This search covers 14 crystals that contain oxygen. The target minimum direct gap is 2.23 eV, within 0.20 eV. Candidates are calculated one after the other with r2SCAN in GPAW 26.7.0. For each candidate, earlier calculations provide the mean nearest-neighbour distance. These values are listed below.

| candidate | structure | mean nearest-neighbour distance (Å) |
|---|---|---|
| BaTaNO2 | P4/mmm | 2.22 |
| Rb2NbVO6 | Fm-3m | 2.11 |
| ZnCd4O5 | I4/m | 2.22 |
| YAlO3 | R-3c | 1.96 |
| Ba2ZrTiO6 | Fm-3m | 2.19 |
| La2YTaO7 | Cmmm | 2.15 |
| CsO | Immm | 2.23 |
| Sr2MgWO6 | Fm-3m | 2.10 |
| CsKSnH6O6 | R3 | 1.30 |
| HfTiPb2O6 | P4/mmm | 2.15 |
| MgAl2O4 | spinel | 1.93 |
| KCdCClO3 | P-6m2 | 1.88 |
| TiSiO4 | F-43m | 1.66 |
| BiSbSeO2 | Cmmm | 2.44 |

The choice uses a trend seen before in crystals that contain oxygen. Crystals of this kind with a larger mean nearest-neighbour distance mostly have a smaller minimum direct gap. YAlO3 is calculated first. The minimum direct gap is 5.70 eV. The last result is too high, so the search moves to a larger mean nearest-neighbour distance. BiSbSeO2 (2.44 Å) gives 1.34 eV. A straight line through the last two results puts the target at a mean nearest-neighbour distance of about 2.34 Å. Closest among those left is CsO (2.23 Å), which gives 2.20 eV. This is the crystal we were looking for. No further candidate is needed.